At which thickness of a film with (110) faces does the electron affinity of MgO (zinc blende) reach 2.238 eV, within 0.005 eV? We answer this with calculations using PBE in SIESTA. Before these calculations, the structures had been relaxed with r2SCAN, which is a different method. Only the following settings can be used in a run: 6.5, 11.4, 16.3 and 21.2 Å.

The first setting tried is 16.3 Å, which gives 2.251 eV.

This is too high. One run does not show which direction to go, so a second run is made at 6.5 Å. It gives 2.339 eV.

The last step went the wrong way. The next run is on the other side, at 21.2 Å. It gives 2.236 eV.

This result is within the tolerance, and the search ends after three runs.